**Selecting from crystals of three elements by band gap**

This search looks for a crystal with a band gap of 2.6 eV, within 0.1 eV, among 14 crystals of three elements. The band gap is calculated with TASK in GPAW, one candidate at a time. The calculations start from structures that had already been relaxed with PBEsol. The search uses the known mean atomic mass of each candidate, given below.

| candidate | structure | mean atomic mass (u) |
|---|---|---|
| CdHgS2 | P3m1 | 94 |
| HfPtSi | half-Heusler | 134 |
| Al3GaP4 | Cm | 34 |
| GaAlP2 | P3m1 | 40 |
| AlInO3 | R3c | 38 |
| AlAgO2 | I-42d | 42 |
| YInN2 | R-3m | 58 |
| Ga3As2P | Imm2 | 65 |
| CoAgO2 | R-3m | 50 |
| GaCuS2 | I-42d | 49 |
| AlB3N4 | P6_3mc | 14 |
| YAl7N8 | P3m1 | 24 |
| Ba2ZrO4 | I4/mmm | 61 |
| B4Sb3P | P-43m | 55 |

Earlier results for crystals of three elements show that those with a higher mean atomic mass mostly have a smaller band gap. This guides the choice of candidates. The search starts with AlB3N4. The result is 6.2 eV. This result is too high. The next candidate therefore has a higher mean atomic mass. It is CdHgS2, with a mean atomic mass of 94 u. Its result is 1.4 eV. Fitting a straight line to the last two results gives a mean atomic mass of about 74 u. Of the candidates left, Ga3As2P is closest, with 65 u. It yields 2.1 eV. From the two latest results, a linear estimate puts the target at a mean atomic mass of 44 u. The next candidate is AlAgO2, whose mean atomic mass is 42 u. The calculation gives 1.8 eV. The rule of thumb fails for AlAgO2, whose result moved away from the target. This shows that the mean atomic mass does not explain everything. The search proceeds. Since the value is too low, the next crystal needs a lower mean atomic mass. YAl7N8 has a mean atomic mass of 24 u. Its calculated value is 3.7 eV. A straight line through the last two results puts the target at a mean atomic mass of about 34 u. Among the remaining candidates, Al3GaP4 comes nearest, at 34 u. It gives 2.5 eV. This crystal meets the tolerance. The search among candidates is complete.